## Matching a wanted mean nearest-neighbour distance within crystals that contain nickel

Using MACE with MACE-MPA-0, we calculate the mean nearest-neighbour distance of 11 crystals that contain nickel one by one until one comes to 2.73 Å, within 0.01 Å. The mean atomic masses of the candidates, known in advance, are:

| candidate | structure | mean atomic mass (u) |
|---|---|---|
| FeNi | Pmma | 57.3 |
| LaCoNi4 | Cmmm | 72.1 |
| Ni6Cu2AuSn3 | P-3m1 | 86.0 |
| NiCu | Cmmm | 61.1 |
| FeCo2Ni | Cmmm | 58.1 |
| Fe8Co7Ni | P4/mmm | 57.4 |
| Mn2NiCuSb2 | P-4m2 | 79.3 |
| Ni2Cu3Ag | Amm2 | 69.3 |
| CoNi3Pd2 | C2 | 74.6 |
| FeNi2Pd2Pt | C2 | 96.9 |
| NiHg | CsCl type | 129.6 |

In earlier results for crystals that contain nickel, the mean atomic mass and the mean nearest-neighbour distance mostly rose together, with a higher mean atomic mass matching a larger mean nearest-neighbour distance. This informs which candidate comes next.

First, FeCo2Ni: the result is 2.50 Å.

This is too low, so the next candidate has a higher mean atomic mass: NiHg, with 129.6 u. It gives 2.73 Å.

That meets the target of 2.73 Å within the tolerance. The search ends here, after two runs.